Calculations with PBEsol in Quantum ESPRESSO locate the pressure at which the linear thermal expansion coefficient at 300 K of HfSiO4 (I4_1/amd) comes to 1.3 ×10⁻⁶/K, accepting a deviation of 0.1 ×10⁻⁶/K. We compute this quantity only at 0, 3, 6 and 12 GPa.

We start at 6 GPa and obtain 2.0 ×10⁻⁶/K. This lies above the target, and one point cannot show how the value changes, so a second run follows at 12 GPa. It gives 1.3 ×10⁻⁶/K. The result meets the tolerance, and no further runs are needed.